Among 10 crystals of space group R-3m, we look for a minimum optical phonon frequency of 102 cm⁻¹ within 3 cm⁻¹. Candidates are run one after another, with LDA in the unnamed plane-wave code. For each candidate, the mean nearest-neighbour distance is known from earlier calculations:

```
candidate,mean nearest-neighbour distance (Å)
GaCuO2,1.8551
LaCo2Ge,2.4469
Zr5Si2C3,2.3788
Sc4C3,2.1594
Tl4C3,2.2835
Y2ScAlN4,2.2381
HfWC2,2.1964
CdPbTe2,3.0317
TiWC2,2.1378
ZrWC2,2.2039
```

In crystals of space group R-3m, a lower minimum optical phonon frequency mostly goes with a larger mean nearest-neighbour distance, according to earlier results. This guides the search.

We start with CdPbTe2, which gives 60 cm⁻¹. Below target. Zr5Si2C3 has a smaller mean nearest-neighbour distance, 2.3788 Å, and gives 76 cm⁻¹. Since the result is too low, the next candidate has a smaller mean nearest-neighbour distance: TiWC2, at 2.1378 Å, giving 135 cm⁻¹. A line through the last two points suggests a mean nearest-neighbour distance of roughly 2.2726 Å. Among those left, Tl4C3 is closest at 2.2835 Å and gives 32 cm⁻¹. The linear estimate is a mean nearest-neighbour distance of about 2.1845 Å. The closest remaining candidate is HfWC2, at 2.1964 Å, which gives 103 cm⁻¹. That is the crystal we were after. The search ends.